# Search for a specific volume per atom among crystals of space group P-4m2

Which of the 10 crystals of space group P-4m2 has a volume per atom within 1.00 Å³ of 23.32 Å³? I calculated the candidates in turn with PBE, using VASP.

For guidance, the table gives the known mean atomic mass of every candidate.

```
candidate	mean atomic mass (u)
LiTlSe2	92.32
Cd3Te2	118.49
As2Se	76.27
Sc2AsSe	60.95
Zn2S	54.27
GaP2	43.89
YHgTe2	136.17
PrGa2Sb3	107.61
CuGe2F4	40.69
Cs3Au2As2	134.64
```

Among crystals of space group P-4m2, a higher mean atomic mass has generally gone together with a larger volume per atom in earlier results. The selection here is guided accordingly.

1. For the first candidate, YHgTe2, the volume per atom comes out as 42.57 Å³.
2. That is too high, so the next candidate should have a lower mean atomic mass: As2Se, at 76.27 u. It gave 23.11 Å³.

That matches the target of 23.32 Å³, so this crystal is the one looked for.